A crystal with the wanted minimum direct gap among crystals that contain aluminium

Target: a minimum direct gap of 1.242 eV, within 0.200 eV, among 15 crystals that contain aluminium. Each candidate is calculated separately with N12 in VASP. From earlier calculations, the formation energy of each candidate is already known:

| candidate | structure | formation energy (eV/atom) |
|---|---|---|
| AlN | R3m | -1.25 |
| AlN | NiAs type | -1.00 |
| Al3BiAs2 | Imm2 | -0.09 |
| LiAlCd2Se4 | I-42m | -0.74 |
| AlInAu2O4 | R-3m | -1.31 |
| AlGaAu2O4 | R-3m | -1.51 |
| AlCd2AgSe4 | I-42m | -0.52 |
| AlCd2AuSe4 | I-42m | -0.45 |
| AlN | rock salt | -1.16 |
| Al3As2P | Imm2 | -0.39 |
| AlGaInN3 | P3m1 | -0.40 |
| AlAgSiS4 | I-4 | -0.65 |
| AlN | wurtzite | -1.27 |
| AlGaInAs3 | P3m1 | -0.25 |
| Al3SbAs2 | Imm2 | -0.20 |

For crystals that contain aluminium, previous results show the minimum direct gap is mostly smaller where the formation energy is higher. We use this to pick the next candidate. First candidate: AlN (NiAs type). Its minimum direct gap comes out at 5.430 eV. The result is above the target, so the next candidate should have a higher formation energy. Al3BiAs2 has -0.09 eV/atom and comes out at 0.621 eV. A straight line through the last two results puts the target at a formation energy of about -0.21 eV/atom. Among the remaining candidates, Al3SbAs2 comes nearest, at -0.20 eV/atom. It gives 1.102 eV. This result fits, so this crystal is the answer and the search ends.